At which pressure does the volume per atom of ReWS4 (P-6m2) reach 16.2 Å³ within 0.1 Å³? Determined by calculations with rev-vdW-DF2 in VASP. Of all settings, only 0, 1.5, 3, 4.5 and 6 GPa can be used for runs.

At 0 GPa: 17.8 Å³. The result is too high, and pressure lowers the volume per atom. The search therefore continues with 3 GPa, giving 16.8 Å³. The last two runs, joined by a straight line, put the target near 4.8 GPa. At 4.5 GPa, the closest setting available: 16.5 Å³. By a straight line through the last two runs, the target lies at about 6.0 GPa. Run at 6 GPa, the nearest available: 16.2 Å³. The search is complete after four runs, as this result lies within tolerance.